Calculations with LDA in CP2K 2026.2 were run to find the pressure that brings the density of Al2GaB3N6 (Amm2) to 3.300 g/cm³, within 0.010 g/cm³. At present, runs can be set up at 0, 1, 2, 3 and 4 GPa only.

The first run, at 0 GPa, gives 3.010 g/cm³. Because pressure raises the density, a value that is too low calls for a move toward 1 GPa. The run there gives 3.102 g/cm³. According to a straight line through the last two runs, about 3.2 GPa should meet the target. The run at 3 GPa, the closest setting, gives 3.240 g/cm³. The last two runs, joined by a straight line, point to about 3.9 GPa. Taking the nearest setting, 4 GPa, gives 3.298 g/cm³. Since the result falls within the tolerance of the target, the search ends.